**Selecting from crystals of space group R-3 by band gap**

Aim of this series: pick out, from 14 crystals of space group R-3, a crystal with a band gap of 1.6 eV within 0.2 eV, calculating one candidate at a time with mBJ in VASP. Structures used here came from an earlier relaxation with r2SCAN. The mean atomic mass of each candidate was already known:

| candidate | mean atomic mass (u) |
|---|---|
| CdCoC2O6 | 29.14 |
| WSeO6 | 44.85 |
| In6WO12 | 56.04 |
| CaZnC2O6 | 22.55 |
| CdSnO3 | 55.82 |
| CaMnC2O6 | 21.50 |
| MnGeO3 | 35.11 |
| CaHgC2O6 | 36.07 |
| LaSn2BiO6 | 68.13 |
| ScCu3Se3 | 67.50 |
| ZrTeH2O6 | 31.68 |
| La2TiSnO6 | 54.04 |
| ZrMnO3 | 38.83 |
| RbAlC2O6 | 23.25 |

Earlier results for crystals of space group R-3 showed that those with a higher mean atomic mass mostly had a smaller band gap. This guided the choice of candidates. Run 1 was on CaZnC2O6. The band gap came to 6.6 eV. Result too high. Moved to a higher mean atomic mass with LaSn2BiO6 (68.13 u): 1.7 eV. The value fell within the tolerance, so the search ended with this crystal.